### Screening crystals of space group P3m1 for a given mean nearest-neighbour distance

Target: a mean nearest-neighbour distance of 2.4471 Å, within 0.0100 Å. Candidates: 9 crystals of space group P3m1. Each is calculated in turn with rev-vdW-DF2 in Quantum ESPRESSO 7.5. Known mean atomic mass for each candidate:

\begin{tabular}{lr}
\hline
candidate & mean atomic mass (u) \\
\hline
ScGe2SbS5 & 52.5 \\
SnC & 65.4 \\
GeBi2Sb2S7 & 79.9 \\
Ta2Mo2Se7S & 94.9 \\
TiMo4Te6Se4 & 100.9 \\
Pt2SeS3 & 94.2 \\
TiWMo2Te8 & 120.4 \\
TiSnTe2Se2 & 96.6 \\
CrWSe2S2 & 76.3 \\
\hline
\end{tabular}

Earlier results for crystals of space group P3m1 show that a higher mean atomic mass mostly goes with a larger mean nearest-neighbour distance. This guides the choice.

First candidate: SnC, with 2.0668 Å. Too low. Next is a crystal with a higher mean atomic mass, TiMo4Te6Se4 at 100.9 u. Result: 2.6622 Å. By a straight line through the two latest results, the target lies near a mean atomic mass of 88.1 u. Pt2SeS3 is closest among the rest, at 94.2 u, and gives 2.4278 Å. The last two results, joined by a straight line, point to a mean atomic mass of about 94.8 u. Ta2Mo2Se7S, at 94.9 u, is the closest left. It gives 2.5488 Å. No match found. Going by the results so far and the search rule, the wanted crystal should have a mean atomic mass from 94.2 u to 94.9 u. No untried candidate has a mean atomic mass in this range. The closest result was 2.4278 Å, for Pt2SeS3.